Sought is the crystal among 8 vanadium-doped crystals that contain oxygen with a change in volume per atom of −1.37 %, within 0.07 %. The change in volume per atom is calculated one candidate at a time with HSE06 in the unnamed code. The distance to the site's neighbours of each candidate is known from earlier calculations and is listed below.

<table>
<tr><th>candidate</th><th>crystal structure</th><th>defect</th><th>mean distance to neighbours (Å)</th></tr>
<tr><td>LiNbO3</td><td>R3c</td><td>V-doped, cell of 40 atoms</td><td>1.929</td></tr>
<tr><td>CaTa4O11</td><td>P6_322</td><td>V-doped, cell of 32 atoms</td><td>1.917</td></tr>
<tr><td>In2O3</td><td>R-3c</td><td>V-doped, cell of 40 atoms</td><td>2.072</td></tr>
<tr><td>PbTiO3</td><td>P4mm</td><td>V-doped, cell of 40 atoms</td><td>1.902</td></tr>
<tr><td>NbGaO4</td><td>P2/c</td><td>V-doped, cell of 48 atoms</td><td>1.908</td></tr>
<tr><td>HfO2</td><td>P4_2/nmc</td><td>V-doped, cell of 48 atoms</td><td>1.813</td></tr>
<tr><td>SiO2</td><td>rutile</td><td>V-doped, cell of 48 atoms</td><td>1.873</td></tr>
<tr><td>ZrO2</td><td>P2_1/c</td><td>V-doped, cell of 24 atoms</td><td>2.123</td></tr>
</table>

For vanadium-doped crystals that contain oxygen, earlier calculations indicate that the change in volume per atom is mostly smaller where the distance to the site's neighbours is larger. Candidates are selected with this in mind. A change in volume per atom of −1.07 % is obtained for V-doped CaTa4O11, the first candidate. Too high. A larger distance to the site's neighbours is chosen next, that of V-doped LiNbO3 (1.929 Å), which yields −1.07 %. This is too high, so a crystal with a larger distance to the site's neighbours is taken next: V-doped In2O3, with 2.072 Å. It gives −1.33 %. This crystal is therefore the one that was sought, and the search ends.